Here the question is which of 12 crystals of space group Imma reaches a density of 7.47 g/cm³, within 0.10 g/cm³. The candidates are calculated with PBEsol in VASP, one at a time. The table below gives the known mean atomic mass of each candidate.

| candidate | mean atomic mass (u) |
|---|---|
| MgZnCu | 51.1 |
| NbVC2 | 42.0 |
| CuAgO4 | 39.2 |
| BaSnO3 | 60.8 |
| Mg2ZrO4 | 29.1 |
| NbO2 | 41.6 |
| HfSnO4 | 60.2 |
| CoNi | 58.8 |
| BaHfGe2O7 | 52.1 |
| Li2CoNiO4 | 24.4 |
| Mg2HfO4 | 41.6 |
| Mg2TiO4 | 22.9 |

Among crystals of space group Imma, earlier results show a general pattern: where the mean atomic mass is higher, the density is mostly higher as well. This helps guide the search.

The first candidate is CuAgO4, with a density of 5.12 g/cm³. That is too low, so the next candidate should have a higher mean atomic mass: CoNi, at 58.8 u. It gives 9.43 g/cm³. A linear estimate from the two most recent results suggests a mean atomic mass of roughly 49.9 u. The closest candidate left is MgZnCu, at 51.1 u, which yields 5.76 g/cm³. Joining the last two results with a straight line points to a mean atomic mass near 54.7 u. The closest remaining candidate is BaHfGe2O7, at 52.1 u, which yields 7.42 g/cm³. With this result the search ends: this crystal is the one that was looked for.